Find the pressure at which MgHgTe2 (I-42d) has a maximum zone-centre phonon frequency without LO shift of 278 cm⁻¹, within 2 cm⁻¹. The runs use HSE06 in the unnamed code. The search is restricted to 0, 1, 2 and 3 GPa, since no other settings can be run.

We begin at 0 GPa and obtain 254 cm⁻¹.

An end setting was used first and its value is too low. Only one side is left to search, and 1 GPa comes next, with 264 cm⁻¹.

The last two runs, joined by a straight line, meet the target at about 2.4 GPa. At 2 GPa, the nearest setting, the result is 274 cm⁻¹.

Right direction, but not far enough. Going on to 3 GPa gives 283 cm⁻¹.

Neither 2 GPa nor 3 GPa is within the tolerance, although 278 cm⁻¹ lies between their results. Of the two, 2 GPa is closer, with 274 cm⁻¹. Straight-line interpolation puts the target at about 2.4 GPa.

The runs are listed below in the order in which they were made.

| pressure (GPa) | max. phonon at Γ, no LO shift (cm⁻¹) |
|---|---|
| 0 | 254 |
| 1 | 264 |
| 2 | 274 |
| 3 | 283 |